# Screening crystals of space group I4_1/amd for a target maximum zone-centre phonon frequency without LO shift

Among 13 crystals of space group I4_1/amd, which one has a maximum zone-centre phonon frequency without LO shift equal to 252 cm⁻¹, to within 20 cm⁻¹? We answer this by calculating the maximum zone-centre phonon frequency without LO shift of candidates in turn, using PET-OMat-S in UPET 0.3.1. The following table lists the volume per atom of the candidates, as found in earlier calculations.

| candidate | volume per atom (Å³) |
|---|---|
| Sn | 28.47 |
| TaVC2 | 10.27 |
| HfNiN2 | 10.56 |
| CuRhO2 | 10.82 |
| Na2NiCl4 | 23.91 |
| HfSiO4 | 10.97 |
| Ti2N | 12.78 |
| SrAg2S2 | 24.49 |
| LuAgS2 | 21.39 |
| Co3Ni2Pt | 11.71 |
| Cr2P | 12.58 |
| Al2N | 11.44 |
| ZrHfN2 | 11.89 |

Previous results for crystals of space group I4_1/amd suggest that a larger volume per atom generally accompanies a lower maximum zone-centre phonon frequency without LO shift. The choice of candidate is guided by this. We begin with CuRhO2, and its maximum zone-centre phonon frequency without LO shift is found to be 469 cm⁻¹. Since the value is too high, we choose Cr2P, with a larger volume per atom of 12.58 Å³, and obtain 349 cm⁻¹. The straight line through the last pair of results reaches the target at a volume per atom of about 14.00 Å³. We therefore take Ti2N, whose volume per atom is 12.78 Å³, and find 615 cm⁻¹. This result for Ti2N runs against the rule of thumb, showing that other things besides the volume per atom matter. The search continues. To bring the value down, we move to Na2NiCl4, whose volume per atom of 23.91 Å³ is larger. Its result is 263 cm⁻¹. This is the crystal we were looking for, so the search ends here.